Here are 10 crystals of space group P3m1. We want one whose minimum direct gap comes to 2.9 eV, within 0.1 eV. Candidates are calculated one after another with LDA in FLEUR. These calculations start from structures relaxed with r2SCAN.

We already know the mean atomic mass of all candidates. Here it is:

| candidate | mean atomic mass (u) |
|---|---|
| GaInP2 | 61.62 |
| YAlP2 | 44.46 |
| MgCd2O3 | 49.52 |
| Al2SbP | 51.67 |
| YAlN2 | 35.98 |
| YAlAs2 | 66.43 |
| AlGaInP3 | 50.74 |
| GaAlN2 | 31.18 |
| Cd4Se3S | 89.83 |
| Mg3CdTeS3 | 51.14 |

In earlier results for crystals of space group P3m1, those with a higher mean atomic mass mostly had a smaller minimum direct gap. This rule shapes which candidate comes next.

Starting with Al2SbP, we get 0.2 eV.

That is too low, so the next candidate should have a lower mean atomic mass. The choice is YAlN2, whose mean atomic mass is 35.98 u. It gives 2.4 eV.

Drawing a straight line through the last two results suggests a mean atomic mass of about 32.41 u. Next is GaAlN2, which comes nearest with 31.18 u. It returns 2.9 eV.

This crystal is the one the search was looking for.